Setting the elastic constant C12 of InAlN2 (R-3m) through the biaxial strain in the (0001) plane

At what biaxial strain in the (0001) plane does the elastic constant C12 of InAlN2 (R-3m) come to 125.74 GPa, within 2.00 GPa? The runs below, done with PBEsol in Quantum ESPRESSO 7.5, answer this. Keep in mind that we can run it at -1, 0, +1 and +2 %, and at no other setting.

I started at 0 %, which gave 131.07 GPa. This is above the target, but a single run doesn't show which way to move. A second run at -1 % gave 141.45 GPa. Since the last step took the result further from the target, the next run was at +1 %, in the opposite direction. It gave 122.09 GPa. The search ends without a setting that meets the tolerance. The target of 125.74 GPa falls between the results for 0 % and +1 %, which are neighbours among the available settings, yet neither is close enough. The nearer one is +1 %, with 122.09 GPa, and a straight line between the two results reaches the target at about +0.6 %.